The task is to find a crystal with a maximum zone-centre phonon frequency without LO shift of 800 cm⁻¹, within 30 cm⁻¹, among 13 crystals that contain lanthanum. The maximum zone-centre phonon frequency without LO shift of each candidate is computed separately with PBE in VASP. For each candidate, the volume per atom from earlier calculations is:

\begin{tabular}{lr}
\hline
candidate & volume per atom (Å³) \\
\hline
NaLaAsI (P4/mmm) & 31.64 \\
LaAl3Pd (I4mm) & 20.64 \\
La2BeP2Te (P-6m2) & 32.17 \\
La3InSi (Pm-3m) & 37.00 \\
Cs2NaLaCl6 (Fm-3m) & 34.61 \\
LaTaGe2O8 (I-4m2) & 13.14 \\
LaLuS3 (P3m1) & 24.50 \\
LaSb2As3 (P-6m2) & 26.85 \\
LaAl3Pt (I4mm) & 20.59 \\
LaMgAg2 (Heusler) & 23.96 \\
LaFe3Si2 (P6/mmm) & 14.94 \\
RbLaSn2O6 (P4/mmm) & 14.07 \\
LaGeNO2 (Pmma) & 11.79 \\
\hline
\end{tabular}

In earlier results for crystals that contain lanthanum, crystals with a larger volume per atom mostly have a lower maximum zone-centre phonon frequency without LO shift. This rule, which applies to crystals that contain lanthanum, directs the search. A first calculation, for Cs2NaLaCl6, yields a maximum zone-centre phonon frequency without LO shift of 264 cm⁻¹. The result is below target, so a smaller volume per atom is called for. LaAl3Pt has 20.59 Å³ and comes out at 328 cm⁻¹. This is too low, so a crystal with a smaller volume per atom is tried next: LaGeNO2, whose volume per atom is 11.79 Å³. It gives 867 cm⁻¹. Drawing a straight line through the last two points gives a target volume per atom of about 12.88 Å³. The candidate closest to this is LaTaGe2O8, with 13.14 Å³. It yields 835 cm⁻¹. The result exceeds the target. We therefore choose RbLaSn2O6, whose volume per atom is larger (14.07 Å³), and obtain 678 cm⁻¹. After five runs, the interval for volume per atom has narrowed to 13.14 Å³ to 14.07 Å³. This follows from the results and from the rule used to choose each candidate. Since no untried candidate lies in the interval, no further run is made. The closest value found was 835 cm⁻¹, obtained for LaTaGe2O8.